Which of 10 films that contain arsenic has an ionisation energy of 5.14 eV, within 0.03 eV? We calculate the ionisation energy one candidate at a time with r2SCAN in VASP.

Here is the band gap of each candidate, taken from earlier calculations.

| candidate | crystal structure | film | band gap (eV) |
|---|---|---|---|
| Al7As5N2(110) | – | 14 Å, N at the surface | 0.3 |
| AlInAsP(11-20) | P3m1 | 8.2 Å | 2.0 |
| Al2GaAs3(010) | Imm2 | 12.1 Å | 1.4 |
| AlInBiAs(11-20) | R3m | 6.7 Å | 0.4 |
| AlGa2SbAs2(100) | I-4m2 | 4.1 Å | 1.4 |
| Al3Sb2As(010) | Imm2 | 12.7 Å | 1.0 |
| InAs(110) | zinc blende | 10.8 Å | 1.0 |
| CaAgAs(11-20) | P6_3/mmc | 6.6 Å | 0.3 |
| Al3AsPN(11-20) | P3m1 | 7.3 Å | 1.7 |
| AlIn2As3(100) | I-4m2 | 10.5 Å | 1.1 |

Earlier results show a trend for films that contain arsenic. A larger band gap usually comes with a higher ionisation energy. We choose candidates with this in mind. The search begins with AlIn2As3(100). The result is 5.20 eV. The value is above the target. We move to a smaller band gap and try Al3Sb2As(010) (1.0 eV), which gives 5.14 eV. The result meets the target of 5.14 eV, so this is our crystal.